**Reaching a set lattice parameter c in YTaPb2O6 (P4/mmm) by changing the pressure**

The question is at which pressure the lattice parameter c of YTaPb2O6 (P4/mmm) reaches 8.2162 Å, within 0.0100 Å. We answer it with PET-OMat-S calculations in UPET. Only 0, 4, 8 and 12 GPa are possible settings for a run here.

The first run, at 0 GPa, gives 8.4269 Å. So far the result is too high. The physics helps here: pressure usually shortens the lattice parameters. Following that, we run 8 GPa and obtain 8.2827 Å.

Drawing a line through the last two points puts the target near 11.7 GPa. We take 12 GPa, the closest option, and get 8.2227 Å. This is close enough to 8.2162 Å, within the tolerance. The search ends after three runs.